The goal is a crystal with a density of states near the Fermi level of 0.227 states/eV per atom, within 0.010 states/eV per atom, from among 8 crystals of space group P4/nmm that contain arsenic. Each candidate is computed separately using PBEsol in GPAW. For each candidate, the mean nearest-neighbour distance is already available from previous calculations.

```
candidate  mean nearest-neighbour distance (Å)
ZrAgSiAs                                2.6995
CuAuAs                                  2.4728
LaNiAsO                                 2.3467
YCuAsP                                  2.5803
NiPtAs                                  2.4083
WSiAs                                   2.5578
NbSiAs                                  2.5955
LiZrSiAs                                2.6087
```

The choice is guided by earlier results for crystals of space group P4/nmm that contain arsenic. In these, a larger mean nearest-neighbour distance mostly accompanies a lower density of states near the Fermi level. Starting with NiPtAs, the result is 0.730 states/eV per atom. The value lies above the target. Next comes ZrAgSiAs, which has a larger mean nearest-neighbour distance, namely 2.6995 Å, and gives 0.222 states/eV per atom. This is the crystal sought. The search ends after two runs.